Out of 8 crystals of space group Pm-3m, we want the one with a shear modulus of 9 GPa within 2 GPa. The shear modulus comes from PET-OMAD-S calculations in UPET, done candidate by candidate.

The table below lists the volume per atom of each candidate, taken from earlier calculations.

```
candidate  volume per atom (Å³)
Sr3PbS4                    26.4
HfV3C4                      9.7
Ba3SrCl8                   30.7
YPb3S4                     24.4
Mg8SiGe3                   21.3
Sc3SnB                     19.5
CaPb3Se4                   27.8
Na4I3Cl                    30.6
```

Earlier results for crystals of space group Pm-3m show that those with a larger volume per atom mostly have a lower shear modulus. We use this to guide the choice among the candidates.

We begin with YPb3S4 and obtain 21 GPa. The result is above the target. We move to a larger volume per atom and pick Sr3PbS4 (26.4 Å³), which gives 30 GPa. The value for Sr3PbS4 moved the wrong way, which shows that the volume per atom is not the whole story. We keep going. To bring the value down we choose a larger volume per atom: CaPb3Se4 has 27.8 Å³ and gives 24 GPa. Above target, so we go to Na4I3Cl, whose volume per atom is larger at 30.6 Å³. Result: 10 GPa. This is within the tolerance, so the search ends with this crystal after four runs.